# A target formation energy among crystals that contain niobium

Here the search runs over 10 crystals that contain niobium, seeking a formation energy of −0.937 eV/atom within 0.100 eV/atom. We compute one candidate at a time, with PBEsol in VASP. The mean atomic mass is already known for every candidate and is listed below.

```
candidate          mean atomic mass (u)
Nb3V2N5 (R-3m)                    45.06
Nb2AsP (P-6m2)                    72.93
TiTaNb2Co8 (P3m1)                 73.84
TiNbSi3Ge (C222)                  49.61
NaLiTaNbO6 (R3)                   39.98
Ta3NbO8 (Cm)                      63.65
HfNb3O8 (Immm)                    48.77
Ti2TaNbSi8 (Pm)                   49.52
Ta3Nb3Si2 (R32)                  109.72
NbWMo2 (Heusler)                 117.16
```

Earlier results for crystals that contain niobium show that those with a higher mean atomic mass mostly have a higher formation energy. This guides the choice of the next candidate.

For the first candidate, Ta3Nb3Si2, the calculation gives −0.361 eV/atom. Too high. The next candidate, TiTaNb2Co8, has a lower mean atomic mass (73.84 u) and gives −0.250 eV/atom. This is a step in the wrong direction: TiTaNb2Co8 departs from the target despite the rule of thumb. So the mean atomic mass does not decide everything, and we carry on. To bring the value down, we pick Ta3NbO8, whose mean atomic mass of 63.65 u is lower. This yields −2.636 eV/atom. A linear estimate based on the last two results suggests a mean atomic mass of about 70.91 u. We therefore calculate Nb2AsP, whose mean atomic mass of 72.93 u is the nearest remaining, and find −0.920 eV/atom. So this crystal is the answer, matching −0.937 eV/atom closely enough.